Search over share of Te replaced by Se for a target volume per atom of AgTe3 (Im-3m)

Calculations (r2SCAN+D4, VASP 6.6.1) are used to find at which share of Te replaced by Se the volume per atom of AgTe3 (Im-3m) equals 23.0 Å³, to within 0.4 Å³. Runs are possible only at the following settings: 0, 33.3, 66.7 and 100 %.

The first run is made at 0 %. Result: 28.1 Å³.

The first run was made at an end of the available range and gave a value that was too high, so only settings on one side remain. 33.3 % was run next and gave 25.5 Å³.

A straight line through the last two runs reaches the target at about 65 %. The nearest available setting, 66.7 %, gives 23.1 Å³.

This is within the tolerance, and the search ends.